At which share of Ag replaced by K does AgBr (rock salt) have a lattice parameter a of 5.887 Å? We accept a deviation of 0.040 Å. The calculations use PBEsol in SIESTA. Only the settings 0, 25, 50, 75 and 100 % can be used for the runs.

First we calculate at 0 %. This gives 5.692 Å. The result of the first run, at an end setting, is too low. This leaves settings on one side only. So 50 % is the next choice. It gives 6.075 Å.

From the last two runs, a straight line points to about 25 %. We use 25 %, the nearest available setting. The result is 5.871 Å. This lies within the tolerance. The search took three runs.